**Target minimum direct gap of Mg6Cd2Se3S5 (P3m1): scan over biaxial strain in the (0001) plane**

Calculations with mBJ in VASP were used to find the biaxial strain in the (0001) plane giving Mg6Cd2Se3S5 (P3m1) a minimum direct gap of 2.694 eV, within 0.006 eV. Before these calculations, the structures had been relaxed with PBEsol. No runs were possible between or beyond the listed settings, which were -1.5, 0, +1.5 and +3 %.

A first run at 0 % gave 2.654 eV. The result fell short of the target, but a single run gave no direction. A second run at +3 % gave 2.707 eV. The results at 0 % and +3 % bracketed the target. A run at +1.5 %, between them, gave 2.693 eV. With this the target was reached within the tolerance. The search took three runs in total. Interpolating between the runs gave about +1.61 % for exactly 2.694 eV.